Which of 10 crystals that contain selenium has a band gap of 0.712 eV, within 0.070 eV? To find out, we calculate the band gap with GLLB-SC in GPAW, one candidate at a time. Before these calculations, the structures had been relaxed with another method, PBEsol.

Here are the candidates with their mean atomic mass, which is known in advance.

```
candidate,mean atomic mass (u)
Sr2SeSO2 (Cc),53.04
Pb6SeS5 (C2/m),123.54
Ag2Se (Cmcm),98.24
Zn4Be2Te3Se3 (Cm),74.94
Ca2Zn2SeS3 (P3m1),48.26
Cd2HgSeS2 (I-4m2),94.75
Sb4Te3Se3 (C2),110.68
ZnGa2Se4 (Ama2),74.39
ZnCd7Se8 (P3m1),92.75
Cd4Te2SeS (Pm),101.98
```

Earlier results for crystals that contain selenium show that those with a higher mean atomic mass mostly have a smaller band gap. We used this to guide our choice of candidates.

Our first choice is Sb4Te3Se3, with a calculated band gap of 0.414 eV. Since we are below the target, we look for a lower mean atomic mass. For Cd4Te2SeS it is 101.98 u, and the result is 0.754 eV. The crystal Cd4Te2SeS meets the target with 0.754 eV, after two runs.